Finding the pressure that gives TiPtGe (half-Heusler) the wanted longitudinal speed of sound

At what pressure does the longitudinal speed of sound of TiPtGe (half-Heusler) come to 4.95 km/s, within 0.02 km/s? This is settled by calculations with UPET using PET-OMAD-S. It should be kept in mind that the available settings are limited to 0, 3, 6 and 12 GPa.

The search begins at 0 GPa, where the result is 4.80 km/s. A value that is too low at the very end of the range leaves only the settings on one side to be tried, and the search accordingly moved to 6 GPa, where the result was 5.12 km/s. On a linear estimate the target lies at about 2.8 GPa, and at 3 GPa, the nearest setting available, one obtains 4.95 km/s. This lies within the tolerance, and the search ended there.

All of the runs mentioned in this section appear in the table below, listed in the order they were performed.

| pressure (GPa) | longitudinal speed of sound (km/s) |
|---|---|
| 0 | 4.80 |
| 6 | 5.12 |
| 3 | 4.95 |